**Target lattice parameter a for LaCl3 (P6_3/m): search over pressure**

At which pressure does the lattice parameter a of LaCl3 (P6_3/m) reach 7.1450 Å, within 0.0300 Å? Calculations with PET-OMAD-S in UPET answer this. The available settings are 0, 2, 4, 6 and 8 GPa. Runs at other settings are not possible.

Run 1 at 0 GPa: 7.5877 Å.

It is known that pressure usually shortens the lattice parameters. As the value so far is too high, 4 GPa is chosen next and yields 7.2549 Å.

The linear estimate from the last two runs is about 5.3 GPa. The next run uses the nearest available setting, 6 GPa, and gives 7.1482 Å.

The result lies within the tolerance of the target, and the search stops after three runs.